## Locating the share of Sn replaced by Pb that yields a desired mean nearest-neighbour distance for LaSn3 (Cu3Au type)

We determine the share of Sn replaced by Pb at which LaSn3 (Cu3Au type) attains a mean nearest-neighbour distance of 3.4456 Å to within 0.0060 Å, using PBE in VASP. Runs can be carried out only at 0, 33.3, 66.7 and 100 %, with no intermediate settings.

We start at 66.7 % and obtain 3.4803 Å. The value is too high. To learn which way to move, a second run at 0 % is made, giving 3.4044 Å. A linear estimate from the last two points places the target near 36 %. We run the closest setting, 33.3 %, and obtain 3.4444 Å. This lies within the tolerance, and the search ends after three runs.